At what strain along [0001] under uniaxial stress does the volume per atom of Cd4TeSe3 (P3m1) reach 29.40 Å³, to within 0.03 Å³? Calculations with PBEsol in the unnamed code answer the question. Any answer has to come from a short list, since runs are available at -3, -1.5, 0, +1.5 and +3 % and nowhere in between.

We begin at 0 %, which yields 29.58 Å³. At this point the value is too high. It is well established that stretching a crystal usually gives it more volume, so −1.5 % is the sensible next step. It gives 29.42 Å³. That lies within the tolerance, and no further runs are needed.